**How to screen crystals of three elements for a target minimum optical phonon frequency**

In this example, the question is which of 13 crystals of three elements has a minimum optical phonon frequency of 36 cm⁻¹, within 4 cm⁻¹. We calculate the minimum optical phonon frequency for one candidate at a time, using PBEsol in the unnamed code. The table below collects the bulk modulus for all candidates, known from earlier calculations.

```
candidate  structure  bulk modulus (GPa)
Ti2GaCu       I4/mmm                 137
NbMoN2          Pnnm                 356
Cs5RbCl6       P-3m1                  15
ZrTiN2        P4/mmm                 277
In4NiAu       P4/mmm                  85
ZrTi3Ge2        I4mm                 135
TiPdSi2         Pmmm                 164
HfCuN2          P3m1                 204
Ba4ClF7           Pm                  29
Sr2MgSb2      Cmc2_1                  33
Y6Al2O         Fm-3m                  68
Al2CuRh      Heusler                 171
Ti2AlAg         P3m1                 117
```

For crystals of three elements, earlier results show a common pattern: when the bulk modulus is higher, the minimum optical phonon frequency is mostly higher as well. Let's use that to pick candidates.

The first candidate is In4NiAu, and its minimum optical phonon frequency comes out as 76 cm⁻¹. That is too high, so next is a crystal with a lower bulk modulus: Cs5RbCl6, at 15 GPa. It gives 24 cm⁻¹. Because the result is too low, we choose Sr2MgSb2, whose bulk modulus of 33 GPa is higher. Its result is 59 cm⁻¹. Because the result is too high, we choose Ba4ClF7, whose bulk modulus of 29 GPa is lower. Its result is 35 cm⁻¹. This is the crystal we were looking for, so the search is finished.